Maximum atomic spin moment of LaFeO3 (R-3c) as a function of pressure

Question: at which pressure does the maximum atomic spin moment of LaFeO3 (R-3c) reach 2.40 μB, within 0.01 μB? We answer this with PBE calculations in FLEUR MaX-R8.1. The crystal structures were relaxed beforehand with PBEsol. Only the settings 0, 4, 8 and 12 GPa are available for runs.

Starting point: 0 GPa. This gives 2.51 μB. Run one sat at the edge of the available settings. The value it gave was too high. So the search can only move one way from here. Next up is 4 GPa, which gives 2.40 μB. This value is close enough to the target of 2.40 μB. The search took two runs.